Which of 12 crystals that contain tin has a maximum zone-centre phonon frequency without LO shift of 412 cm⁻¹, within 10 cm⁻¹? To answer this, I calculated the maximum zone-centre phonon frequency without LO shift of one candidate after another with LDA in CP2K 2026.2. From earlier calculations, I have the following values of mean nearest-neighbour distance for the candidates.

| candidate | mean nearest-neighbour distance (Å) |
|---|---|
| MoSnS4 (P-6m2) | 2.481 |
| TiSn3S8 (R-3m) | 2.477 |
| TiSnSe4 (C2/m) | 2.569 |
| SiSn (wurtzite) | 2.557 |
| Si3SnC4 (P-43m) | 1.920 |
| ZrNiSn (half-Heusler) | 2.601 |
| TiSnSe2S2 (P2/m) | 2.499 |
| GeSnTe4 (P-3m1) | 2.953 |
| Cu3Ag3Sn2 (Pmm2) | 2.708 |
| Si3GeSn2 (Imm2) | 2.448 |
| SiSn (Pmma) | 2.485 |
| Sn4Se3S5 (P3m1) | 2.607 |

In earlier results for crystals that contain tin, the ones whose mean nearest-neighbour distance is larger mostly have a maximum zone-centre phonon frequency without LO shift that is lower. This trend, which I apply only within crystals that contain tin, guided the choice. The maximum zone-centre phonon frequency without LO shift of MoSnS4, the first candidate, is 433 cm⁻¹. Since the result exceeds the target, the next candidate has a larger mean nearest-neighbour distance. I took TiSnSe2S2 (2.499 Å) and obtained 332 cm⁻¹. Because this is too low, I picked SiSn (Pmma) next, with a smaller mean nearest-neighbour distance (2.485 Å). The calculation yields 418 cm⁻¹. The search therefore ends here, with this crystal as the one sought.